Finding the thickness of a film with (11-20) faces that gives NbN (WC type) a chosen mean nearest-neighbour distance

The goal is the thickness of a film with (11-20) faces at which NbN (WC type) has a mean nearest-neighbour distance of 2.1118 Å, to within 0.0030 Å. Each run uses r2SCAN+rVV10 in the unnamed plane-wave code. The available settings are 5.8, 8.8, 11.7 and 14.6 Å. No others can be computed.

At 8.8 Å, the result is 2.1528 Å.
The value is too high, and one point gives no direction. A second run at 11.7 Å gives 2.1705 Å.
The last step went the wrong way. So we try 5.8 Å, on the other side, and get 2.1134 Å.
This is within the tolerance. The search ends.

The runs, in the order they were carried out, are collected here.

```json
[
  {"thickness (Å)": 8.8, "mean nearest-neighbour distance (Å)": 2.1528},
  {"thickness (Å)": 11.7, "mean nearest-neighbour distance (Å)": 2.1705},
  {"thickness (Å)": 5.8, "mean nearest-neighbour distance (Å)": 2.1134}
]
```